# Finding the share of Si replaced by Ge that gives Pd2Si (P-62m) a wanted formation energy

The aim is to find the share of Si replaced by Ge at which Pd2Si (P-62m) has a formation energy of -0.559 eV/atom, to within 0.009 eV/atom. Runs are made with MACE-MPA-0 in MACE. Possible runs are restricted to the settings 0, 33.3, 66.7 and 100 %.

Run 1 is at 0 %. It gives -0.688 eV/atom. Next run: 66.7 %, which gives -0.586 eV/atom. It was chosen because the first run used a setting at one end of the range and gave too low a value, so all remaining candidates lie on one side. A straight line through the last two runs reaches the target at about 84 %. The nearest available setting is 100 %, which gives -0.543 eV/atom. The search ends without a match. The target -0.559 eV/atom lies between the results for 66.7 % and 100 %, which are neighbouring settings, but neither result is within the tolerance. The closer one is 100 %, with -0.543 eV/atom. A straight line between the two results reaches the target at about 88 %.